### Screening crystals of space group Cm by minimum direct gap

Among 10 crystals of space group Cm, one with a minimum direct gap of 0.44 eV, within 0.10 eV, was sought. Candidates were calculated one after another with r2SCAN in the unnamed code. The table below records the formation energy of each candidate, taken from earlier calculations.

```
candidate       formation energy (eV/atom)
Li3AlGa2O6                          -2.235
ThZrTiO6                            -3.711
In2BAsP2                            -0.135
GaIn2AsP2                           -0.402
AlIn2AsP2                           -0.482
K2TaNbO6                            -2.851
Sr2MgCd3Bi2Sb2                      -0.643
Al6Sb3As2P                          -0.416
AlGaInSb3                           -0.240
Ga4SbAs3                            -0.360
```

Among crystals of space group Cm, a higher formation energy had mostly gone with a smaller minimum direct gap in earlier results. The search used this as a guide, within crystals of space group Cm only. First, GaIn2AsP2 was calculated. Its minimum direct gap came out as 0.84 eV. Since the value exceeded the target, In2BAsP2 was chosen for its higher formation energy of -0.135 eV/atom. Its result was 0.50 eV. The match was found here, after two runs.